# A crystal with a chosen ionisation energy from among films with (010) faces

Which of 11 films with (010) faces has an ionisation energy of 5.118 eV, within 0.100 eV? Calculations with RPBE in VASP answer this, one candidate at a time. The geometries on which these values rest were obtained earlier by relaxation with PBE. For each of the candidates, the band gap has been determined in previous calculations. The values are as follows.

| candidate | crystal structure | film | band gap (eV) |
|---|---|---|---|
| ZrHfO4(010) | Pc | 10.6 Å | 4.06 |
| ZnCd2Se2S(010) | Cm | 8.4 Å | 1.70 |
| TiO2(010) | Pnma | 3.8 Å | 3.60 |
| GaIn4As5(010) | Imm2 | 10.8 Å | 0.63 |
| Zn2Cd2Hg2Te3Se3(010) | – | 9 Å, Se at the surface | 0.89 |
| Pb5SeS4(010) | C2/m | 8.6 Å | 1.41 |
| Na2Bi2TeS3(010) | Cm | 10.4 Å | 1.01 |
| AlGaInAs3(010) | Imm2 | 8.3 Å | 1.13 |
| Ge2BiSbTe5(010) | Cm | 12.3 Å | 0.71 |
| Sc4AlInN6(010) | Cmmm | 20.2 Å | 0.46 |
| SiGe2C3(010) | Cm | 9.6 Å | 0.17 |

The candidates are chosen with a rule drawn from earlier results for films with (010) faces, in which those with a larger band gap have mostly shown a higher ionisation energy.

The search starts with TiO2(010), and the result is 7.687 eV. Since the result exceeds the target, we turn to a smaller band gap and take Zn2Cd2Hg2Te3Se3(010), with 0.89 eV, which gives 5.288 eV. Taking the last two results as lying on a straight line, one expects the target near a band gap of 0.70 eV. We therefore calculate Ge2BiSbTe5(010), whose band gap of 0.71 eV is the closest left, and obtain 4.578 eV. With the value of 5.288 eV for Zn2Cd2Hg2Te3Se3(010) as the nearest result, the search has reached its end. What has been computed so far, read together with the rule that shaped the search, requires a band gap between 0.71 eV and 0.89 eV. Among the candidates still untried, none has a band gap in that range.